The task is to find, among 9 crystals that contain nickel, one with a density of states near the Fermi level of 0.20 states/eV per atom, to within 0.02 states/eV per atom. Each candidate needs its own HSEsol calculation in the unnamed plane-wave code.

The following table shows, for each candidate, the mean nearest-neighbour distance that earlier calculations report.

| candidate | mean nearest-neighbour distance (Å) |
|---|---|
| InNiSn (half-Heusler) | 2.6374 |
| NiRuSi2 (P4mm) | 2.3115 |
| Ta6AlNi (Pm-3) | 2.5981 |
| Al3CoNiCu (Amm2) | 2.3650 |
| BaNiIr2 (R3m) | 2.5811 |
| GaNi5P (P4/mmm) | 2.2741 |
| AlNi (CsCl type) | 2.4643 |
| Zn2Ni6C (Fm-3m) | 1.9858 |
| Al3NiCuPt (P4mm) | 2.5315 |

For crystals that contain nickel, previous calculations show that mean nearest-neighbour distance and density of states near the Fermi level mostly rise together. A larger mean nearest-neighbour distance thus points to a higher density of states near the Fermi level, and we choose accordingly.

1. You start with Zn2Ni6C, which gives 0.09 states/eV per atom.
2. The value is too low. Next is GaNi5P, whose mean nearest-neighbour distance of 2.2741 Å is larger, and the result is 0.10 states/eV per atom.
3. Since the value falls short of the target, Al3CoNiCu comes next, with a larger mean nearest-neighbour distance of 2.3650 Å. It gives 0.31 states/eV per atom.
4. A linear estimate from the last two results points to a mean nearest-neighbour distance near 2.3174 Å. The closest remaining candidate is NiRuSi2 (2.3115 Å), which yields 0.21 states/eV per atom.

The value is close enough to 0.20 states/eV per atom, so this crystal is the answer.